For LiFe3Co3Ge4 (R3m), we look for the share of Ge replaced by Si that brings the longitudinal speed of sound to 5.84 km/s, allowing a deviation of 0.05 km/s, and we do so by running PET-OMat-S calculations in UPET. We should keep in mind that runs are possible only at 25, 50, 75 and 100 %.

Starting at 100 %, we obtain 6.89 km/s.

The first run was made at one end of the range of settings, and its value came out too high. Only settings on one side of it are left to try, so we turn next to 50 %, which gives 6.11 km/s.

A straight line through the last two runs reaches the target at about 33 %. The nearest available setting is 25 %, which gives 5.82 km/s.

The result therefore lies close enough to the target of 5.84 km/s, and we stop after three runs.

For reference, the runs discussed above are gathered in the following table in the order in which they were made.

```
share replaced (%)	longitudinal speed of sound (km/s)
100	6.89
50	6.11
25	5.82
```